**The volume per atom of TiPbN2 (P4/nmm) as a function of the biaxial strain in the (100) plane**

This section asks which biaxial strain in the (100) plane gives TiPbN2 (P4/nmm) a volume per atom of 14.07 Å³, within 0.03 Å³. Each run is an r2SCAN calculation in VASP 6.6.1. The choice is restricted to the settings -3.6, -2.4, -1.2 and 0 %, since runs are possible at these values only.

A first calculation at 0 % yields 14.42 Å³.

So far the value is too high. Since stretching a crystal usually gives it more volume, the next run moves to the side that this points to, with -1.2 %, and gives 14.25 Å³.

A straight line through the last two runs reaches the target at about -2.5 %. The nearest available setting is -2.4 %, which gives 14.07 Å³.

The result falls within the tolerance, which completes the search in three runs.